The question here was which of the 8 crystals of space group P-6m2 that contain nitrogen reaches a density of 9.492 g/cm³ to within 0.080 g/cm³. I used r2SCAN+SOC in the unnamed plane-wave code and calculated the candidates one after the other. The table below lists the mean atomic mass of each candidate, which was already known.

```
candidate,mean atomic mass (u)
ZrTiN2,41.78
ZrHfN2,74.43
TaNb4C2N3,61.86
NbMo3N4,54.60
TaMo3N4,65.60
W3MoN4,87.94
HfNb5N6,60.59
CrMo3N4,49.48
```

My choice was guided by a trend in earlier results for crystals of space group P-6m2 that contain nitrogen: those with a higher mean atomic mass mostly also have a higher density.

I began the search with ZrTiN2 and obtained 6.432 g/cm³. Because the result was too low, I looked for a higher mean atomic mass and chose TaNb4C2N3 at 61.86 u. I got 9.250 g/cm³. The straight line through the two most recent results meets the target at a mean atomic mass of about 63.58 u. The nearest candidate still left was TaMo3N4 (65.60 u), which gave 10.691 g/cm³. In the end, the search gave no crystal in the range I needed. My results and the search rule placed the wanted mean atomic mass between 61.86 u and 65.60 u, and none of the candidates still open to me has a value there. The nearest result I obtained belongs to TaNb4C2N3, with 9.250 g/cm³.